Our target is a work function of 2.3 eV, with a tolerance of 0.1 eV. The candidates are 8 films with (10-10) faces that contain magnesium. We compute their work functions one by one with r2SCAN in VASP.

Earlier calculations give the mean nearest-neighbour distance of each candidate. The table below lists these values.

```
candidate          crystal structure    film  mean nearest-neighbour distance (Å)
Mg2Sc(10-10)                P6_3/mmc  11.1 Å                                3.161
Mg2Cu3Si(10-10)             P6_3/mmc   8.6 Å                                2.520
YMgTl(10-10)                   P-62m  12.9 Å                                3.006
BaMg2(10-10)                P6_3/mmc  11.3 Å                                3.314
Mg2Pb(10-10)               CdI2 type  14.7 Å                                3.086
MgGaAu2(10-10)              P6_3/mmc   7.6 Å                                2.645
MgZn2(10-10)                P6_3/mmc  13.4 Å                                2.685
MgAl2AgAu2(10-10)              P-3m1   3.9 Å                                2.592
```

Earlier results for films with (10-10) faces that contain magnesium show a trend. Those with a larger mean nearest-neighbour distance mostly have a smaller work function. We use this to guide the choice.

We start with MgAl2AgAu2(10-10). The calculation gives 4.1 eV.

That value is too high. A larger mean nearest-neighbour distance should help, so we try BaMg2(10-10) (3.314 Å). The result is 2.3 eV.

This lies within the tolerance. The search therefore stops at this crystal.